The aim was to find the share of Mo replaced by W at which the shear modulus of Mo (bcc) reached 155.4 GPa, within 2.0 GPa. Each run was a PBEsol calculation in the unnamed code. The settings open to the runs were limited to 0, 25, 50, 75 and 100 %.

At 50 %, the first result was 141.8 GPa. The value was below the target. With only one run the direction was unknown, so a second run followed at 25 %, giving 131.1 GPa. From the last two runs, a linear estimate placed the target near 82 %. The closest setting that could be used was 75 %, where the value was 149.1 GPa. The straight line through the two latest points met the target at about 93 %. At 100 %, the nearest available setting, the result was 156.4 GPa. The result matched the target of 155.4 GPa within the tolerance, and no further runs were made.